Calculations with PET-MAD-S 1.6 in UPET show at which strain along [100] under uniaxial stress the volume per atom of VWN2 (Imm2) comes to 9.23 Å³, within 0.01 Å³. Only the settings -3, -2, -1 and 0 % are available for runs.

A first run at 0 % gives 9.38 Å³. The current result is too high. Because stretching a crystal usually gives it more volume, the search turned to −1 %, which gave 9.33 Å³. A linear estimate from the last two runs points to about −3.0 %. We run the closest setting, −3 %, and get 9.23 Å³. The value falls within the tolerance. The search took three runs in all.